Picking one crystal from sheets that contain selenium by its electron affinity

Target: an electron affinity of 5.21 eV, within 0.05 eV, among 9 sheets that contain selenium. Calculations run one candidate at a time, with MS2 in VASP 6.6.1. Before these runs, all structures were relaxed using PBE+D3(BJ). Band gap of each candidate, from earlier calculations:

| candidate | form | band gap (eV) |
|---|---|---|
| ZrSe2 | 4 layers | 0.4 |
| GeSn2Se6 | 3 layers | 0.6 |
| ZnPbSe2 | single layer | 1.6 |
| BiSbTe2Se | single layer | 0.8 |
| WMoSe2S2 | single layer | 1.6 |
| MoSeS | 2 layers | 1.0 |
| SnSe2 | 2 layers | 0.9 |
| MoSe2 | 3 layers | 1.0 |
| ZrHfSe4 | 2 layers | 0.5 |

For sheets that contain selenium, earlier calculations found a smaller electron affinity mostly where the band gap is larger. The next candidate is picked on that basis. The first candidate is WMoSe2S2. Its electron affinity comes out as 3.97 eV. Since the value is too low, BiSbTe2Se is tried next for its smaller band gap of 0.8 eV. It gives 4.37 eV. To raise the result, the next crystal has a smaller band gap: ZrHfSe4, at 0.5 eV. Its calculation gives 5.21 eV. This is the crystal sought, and the search ends.